### Finding the strain along [001] under uniaxial stress that gives PdPtSi2 (Pmc2_1) a chosen density

The aim is to find the strain along [001] under uniaxial stress at which the density of PdPtSi2 (Pmc2_1) reaches 9.966 g/cm³, within 0.008 g/cm³. Calculations with r2SCAN in GPAW 26.7.0 answer this. The calculations are available only at the following settings: -2, -1, 0, +1 and +2 %.

A first calculation is made at 0 %. It yields 9.884 g/cm³.

It is known that stretching a crystal usually lowers its density. With the current value too low, this fixes the side on which the next setting lies. The run at -2 % gave 9.961 g/cm³. The result meets the target of 9.966 g/cm³ within the tolerance. No further run is needed, and the search ends after two runs.